Which of 11 films with (100) faces has an ionisation energy of 8.331 eV, within 0.100 eV? We compute the ionisation energy one candidate at a time with LDA in VASP. Prior to these runs, each structure was relaxed with PBEsol. The table lists the band gap of each candidate, taken from earlier calculations.

```
candidate        crystal structure             film  band gap (eV)
Pb2SeS(100)                 Pmn2_1            6.4 Å            0.5
TiO2(100)                 P4_2/mnm           11.5 Å            2.0
HfO2(100)                 P4_2/nmc            8.9 Å            3.2
SrCa2F6(100)                I4/mmm            7.8 Å            5.8
LaAgSO(100)                 P4/nmm            8.1 Å            1.2
GaIn2As3(100)                I-4m2            6.3 Å            0.2
TiSiO4(100)                 Pmn2_1            8.4 Å            2.2
Pb5TeSe2S2(100)               I4mm            8.6 Å            0.7
RbLiSe(100)                 P4/nmm            6.8 Å            1.7
MgTa2O6(100)              P4_2/mnm            4.7 Å            3.3
GeSn(100)                     Pmma  8.6 Å, H-capped            0.6
```

For films with (100) faces, earlier results mostly pair a larger band gap with a higher ionisation energy, and this guides the search.

First up is Pb5TeSe2S2(100): 4.725 eV. Too low. Next is MgTa2O6(100), with the larger band gap of 3.3 eV, giving 8.335 eV. The target, 8.331 eV, is met within tolerance, so the search ends with this crystal after two runs.